Reaching a wanted mean nearest-neighbour distance in CaH2CClO3 (C2/m) by adjusting the biaxial strain in the (001) plane

We now ask at which biaxial strain in the (001) plane the mean nearest-neighbour distance of CaH2CClO3 (C2/m) reaches 1.414 Å, to within 0.001 Å, and we answer this with calculations using PBE in VASP. Here the choice is limited: a run can be performed at -2, -1, 0, +1 and +2 %, and at no other setting.

At 0 %, the first calculation gives a value of 1.424 Å.

We know that stretching a crystal usually moves its atoms apart. With the current value too high, this points us toward −2 %, and the run there gives 1.414 Å.

That falls within the tolerance, so no further runs are needed, and the search is complete after two runs.